Finding the biaxial strain in the (0001) plane that gives Si5Ge9 (R3m) a set volume per atom

We calculate the volume per atom of Si5Ge9 (R3m) with PBE in CP2K 2026.2 at several values of the biaxial strain in the (0001) plane until it equals 22.62 Å³ within 0.06 Å³. The search is restricted to the settings -1.6, -0.8, 0, +0.8 and +1.6 %.

First, at −1.6 %, the result is 22.00 Å³. The current value is too low. As stretching a crystal usually gives it more volume, 0 % is the setting to try next. It gives 22.59 Å³. The target of 22.62 Å³ is met within the tolerance, and the search stops here.